For Mg2ZnSnO4 (I4mm), the pressure giving a lattice parameter c of 19.4753 Å within 0.0200 Å is located by calculations with PBEsol in SIESTA. Runs can be performed at 0, 2, 4 and 6 GPa, and at no other setting.

A first calculation at 0 GPa gives 19.6999 Å. It is known that pressure usually shortens the lattice parameters. As the value was too high, the search moved to 4 GPa, and the result was 19.3302 Å. The linear estimate from the last two runs is about 2.4 GPa. The run is made at 2 GPa, the nearest available setting, and gives 19.4737 Å. The result agrees with the target of 19.4753 Å within the tolerance, so no further runs were made.